Locating the pressure that yields a desired lattice parameter a for Cd2TeSe (P3m1)

For Cd2TeSe (P3m1), we vary the pressure until the lattice parameter a matches 4.42 Å to within 0.01 Å, calculated with r2SCAN in GPAW. Runs can be carried out only at 0, 2, 4 and 8 GPa, with no intermediate settings.

At 0 GPa, the initial calculation yields 4.48 Å.
2 GPa is chosen next because the value is too high and pressure usually shortens the lattice parameters. This run gives 4.42 Å.
The result is close enough to the target of 4.42 Å, so no further runs are needed.